# Screening crystals that contain carbon for a target elastic constant C11

Target: an elastic constant C11 of 209 GPa, within 9 GPa, among 13 crystals that contain carbon. Each candidate is calculated in turn with PET-MAD-S 1.6 in UPET 0.3.1.

Each candidate's formation energy, as obtained in earlier calculations, is given in the table.

```
candidate,structure,formation energy (eV/atom)
Nb5C2N3,R-3m,-0.986
Ta3MoC2,P3m1,-0.571
TaNbC2,P321,-0.300
HfMoC,P3m1,-0.525
Ti4AlInC2,P-6m2,-0.824
Ta2Nb2WC5,R-3m,-0.530
SiSnC,P3m1,0.482
Li4Cd2CS2,P4/mmm,-0.361
Ti4WC2N3,R3m,-1.313
NbMoSiC,R3m,-0.305
Si2SnC,P31m,0.356
Hf2Mo2C3,R3m,-0.488
TiAlMoC,P-3m1,-0.511
```

For crystals that contain carbon, earlier results show that a higher formation energy mostly goes with a lower elastic constant C11, and the choice of candidates follows this. We start with Hf2Mo2C3, which gives 378 GPa. The result is too high. Next is Si2SnC, whose formation energy is higher (0.356 eV/atom), giving 207 GPa. The result meets the target of 209 GPa within tolerance, and the search ends with this crystal after two runs.